A hunt through crystals that contain indium for a given volume per atom

Among 17 crystals that contain indium, we seek one whose volume per atom is 21.0 Å³, within 0.8 Å³. Calculations with r2SCAN in VASP 6.6.1 check the candidates one at a time. Here are the candidates with their mean atomic mass, which is already known.

```json
[
  {"candidate": "Ga3InAs4 (I-42m)", "mean atomic mass (u)": 78},
  {"candidate": "InSb (zinc blende)", "mean atomic mass (u)": 118},
  {"candidate": "In4BiSb3 (P-43m)", "mean atomic mass (u)": 129},
  {"candidate": "In3BiSb2 (P3m1)", "mean atomic mass (u)": 133},
  {"candidate": "GaIn3P4 (P-43m)", "mean atomic mass (u)": 67},
  {"candidate": "InB3As4 (P-43m)", "mean atomic mass (u)": 56},
  {"candidate": "InSb (CsCl type)", "mean atomic mass (u)": 118},
  {"candidate": "Ga3InP4 (P-4m2)", "mean atomic mass (u)": 56},
  {"candidate": "In2Au (antifluorite)", "mean atomic mass (u)": 142},
  {"candidate": "GaInP2 (R3m)", "mean atomic mass (u)": 62},
  {"candidate": "InB3As4 (I-42m)", "mean atomic mass (u)": 56},
  {"candidate": "In4Bi3P (P-43m)", "mean atomic mass (u)": 140},
  {"candidate": "InAs (zinc blende)", "mean atomic mass (u)": 95},
  {"candidate": "Al3InSb4 (I-42m)", "mean atomic mass (u)": 85},
  {"candidate": "In3BAs4 (Cm)", "mean atomic mass (u)": 82},
  {"candidate": "InP (NiAs type)", "mean atomic mass (u)": 73},
  {"candidate": "InPd (CsCl type)", "mean atomic mass (u)": 111}
]
```

A rule of thumb guides the next pick. In earlier results for crystals that contain indium, those with a higher mean atomic mass mostly have a larger volume per atom. InB3As4 (I-42m) comes first. It gives 16.8 Å³. Too low. InP has a higher mean atomic mass, namely 73 u, so it comes next. It gives 21.1 Å³. That is close enough to 21.0 Å³. The search among the crystals ends here.